### Adjusting biaxial strain in the plane normal to [110] to reach a target volume per atom for Sn (diamond)

Question: at which biaxial strain in the plane normal to [110] does the volume per atom of Sn (diamond) reach 35.74 Å³, within 0.20 Å³? Answered with PBE calculations in the unnamed code. Calculations can be done at -4.41, -2.05, 0, +0.2, +0.92, +1.04 and +4.93 % only.

Initial setting -4.41 % gives 34.85 Å³.

Current value: too low. It is known that stretching a crystal usually gives it more volume. This points to +0.2 % as the next setting, and it gives 36.97 Å³.

From a linear estimate, the target lies at about -2.47 %. Running the nearest setting, -2.05 %: 35.87 Å³.

This is within the tolerance, so the search ends.

Each run from the text above is listed below in the sequence in which it was done.

```
strain (%),volume per atom (Å³)
-4.41,34.85
0.2,36.97
-2.05,35.87
```